I looked for one of 8 crystals of space group Cmcm that contain sulfur with a mean nearest-neighbour distance of 2.66 Å within 0.01 Å, calculating the candidates one by one with r2SCAN+rVV10 in the unnamed code.

The mean atomic mass of each candidate, which was already available, is shown in the table that follows.

| candidate | mean atomic mass (u) |
|---|---|
| NbS2 | 52.3 |
| CsY2CuS4 | 62.8 |
| NaY2CuS4 | 49.1 |
| Pb3TeS2 | 135.6 |
| CdS | 72.2 |
| KY2CuS4 | 51.1 |
| ZnS | 48.7 |
| RbY2CuS4 | 56.9 |

I chose candidates with one trend in mind: in earlier results for crystals of space group Cmcm that contain sulfur, those with a higher mean atomic mass tend to have a larger mean nearest-neighbour distance. The first candidate was CsY2CuS4, with a mean nearest-neighbour distance of 2.61 Å. Since the result is below the target, I picked CdS, whose mean atomic mass is higher, at 72.2 u. It came out at 2.66 Å. This crystal fits the target, so no further candidates needed checking.